For MgCd2Te2S (Imm2) I wanted the biaxial strain in the (100) plane at which the mean nearest-neighbour distance reaches 2.7031 Å, within 0.0010 Å. I searched for it with PBE calculations in Quantum ESPRESSO 7.5. The settings are limited to 0, +1, +2 and +3 %, so any run has to use one of them.

At 0 %, the first run gave 2.6942 Å. The current value is too low. Stretching a crystal usually moves its atoms apart, so I chose +1 % as the next setting. It gave 2.7028 Å. So +1 % is the setting I was looking for: it gives 2.7028 Å. The search ended after two runs.